Which biaxial strain in the (0001) plane puts the volume per atom of TiO2 (P3_221) at 19.783 Å³, allowing 0.010 Å³ either way? Runs with r2SCAN in the unnamed code provide the answer. Runs were possible at a fixed set of values, namely 0, +0.8, +1.6 and +2.4 %.

The search begins at 0 %, which gives 19.680 Å³. A known effect guides the next step: stretching a crystal usually gives it more volume. The value so far is too low. So the search moves to +0.8 %. That run gives 19.783 Å³. The value falls within the tolerance. With two runs, the search is complete.